Among 9 sheets that contain selenium, we search for one whose energy above the bulk equals 0.213 J/m² to within 0.004 J/m². Each candidate is calculated in turn with r2SCAN+D3(BJ)-ATM in the unnamed plane-wave code. As a starting point, the following table gives the layer spacing of each candidate, taken from earlier calculations.

| candidate | form | layer spacing (Å) |
|---|---|---|
| Sn4Se5S3 | 2 layers | 6.20 |
| Ga2TeSe | 4 layers | 8.31 |
| MoSeS | 2 layers | 6.50 |
| HfTaSe4 | 2 layers | 6.28 |
| PtTeSe | 3 layers | 5.26 |
| GaSe | 3 layers | 8.10 |
| WMoSe4 | 2 layers | 6.60 |
| TiSnSe2S2 | 2 layers | 6.07 |
| Nb2PdSe2S4 | 2 layers | 6.02 |

Among sheets that contain selenium, a larger layer spacing has mostly gone together with a lower energy above the bulk in earlier results, and the search makes use of this.

1. The first candidate is Nb2PdSe2S4, and its energy above the bulk comes out as 0.342 J/m².
2. Since the value is too high, we move to a crystal with a larger layer spacing, namely GaSe at 8.10 Å. Its result is 0.215 J/m².

This crystal is therefore the one being looked for, and the search stops.